This brief searches 14 crystals that contain niobium for one whose formation energy is −1.1114 eV/atom, to within 0.1000 eV/atom. Each candidate is calculated in turn with r2SCAN, using VASP 6.6.1. Each candidate is listed here with its mean atomic mass, which needs no new calculation.

\begin{tabular}{lr}
\hline
candidate & mean atomic mass (u) \\
\hline
TaNbW2Se8 (Pm) & 106.1 \\
LaScTaNbO8 (I-4) & 48.8 \\
Ta3NbP4 (P3m1) & 95.0 \\
Nb5MoN6 (P-31m) & 53.7 \\
ScNbN2O (Cmmm) & 36.4 \\
NbMo3SiC3 (Immm) & 55.6 \\
NbW4Mo (C2/m) & 154.0 \\
Ti2TaNbCu2Ru2 (Pmmm) & 87.4 \\
ZrNbSiGe (Pmm2) & 71.2 \\
TaNbAsN (Cm) & 90.7 \\
Nb4AsP3 (C2) & 67.4 \\
ZrHfNbN3 (I4mm) & 67.4 \\
MgNbVO6 (Cm) & 29.3 \\
Hf2Ta2NbC5 (Imm2) & 87.2 \\
\hline
\end{tabular}

The choice here is guided by earlier results for crystals that contain niobium: a higher mean atomic mass mostly comes with a higher formation energy.

The search begins with NbMo3SiC3. Its formation energy is 0.2867 eV/atom. To bring the value down, the search moves to a lower mean atomic mass. With 29.3 u, MgNbVO6 is chosen, and it gives −2.8237 eV/atom. A linear estimate based on the last two results points to a mean atomic mass of about 43.8 u, and LaScTaNbO8, the nearest remaining candidate at 48.8 u, yields −3.4152 eV/atom. The result for LaScTaNbO8 moved away from the target, against the rule of thumb, so the mean atomic mass does not account for everything. The search goes on. To bring the value up, the search moves to a higher mean atomic mass. With 53.7 u, Nb5MoN6 is chosen, and it gives −1.0817 eV/atom. This crystal meets the target within the tolerance, which ends the search after four runs.